You wanted to know which of the 11 films with (100) faces has a surface energy of 2.451 J/m², within 0.090 J/m². Since the surface energy has to be calculated for one candidate at a time, I ran them one after another with PBE in GPAW 26.7.0. Each candidate's mean nearest-neighbour distance was already available from earlier calculations, and the table below lists them.

```
candidate        crystal structure    film  mean nearest-neighbour distance (Å)
FeCo(100)                     C2/m   8.5 Å                               2.3992
NbV(100)                      Cmmm   6.4 Å                               2.5820
TiMoSi2Ge2(100)                 C2   6.3 Å                               2.5591
TaTe4(100)                  P4/mcc   6.6 Å                               2.8878
TaWSi2Ge2(100)                C2/m  16.4 Å                               2.6578
Cu2AgSn(100)                P2_1/m  10.0 Å                               2.6459
TiNbO4(100)                  I-4m2   5.9 Å                               1.9103
K2PbPCl(100)                  Cmmm  13.1 Å                               3.0169
Pb6SeS5(100)                  C2/m   6.4 Å                               2.9122
PtRuSiGe(100)                 P2_1   9.6 Å                               2.4988
MnGaGe(100)                 P4/nmm   5.9 Å                               2.5188
```

For films with (100) faces, earlier results show the mean nearest-neighbour distance and surface energy mostly move in opposite directions: where the mean nearest-neighbour distance is larger, the surface energy is mostly lower. That guided the choice.

The first candidate was TiMoSi2Ge2(100), with a surface energy of 1.567 J/m².

The value fell short, so I went on to FeCo(100), whose mean nearest-neighbour distance of 2.3992 Å is smaller. It came out at 2.511 J/m².

That matches 2.451 J/m², so this crystal is the one the search was after.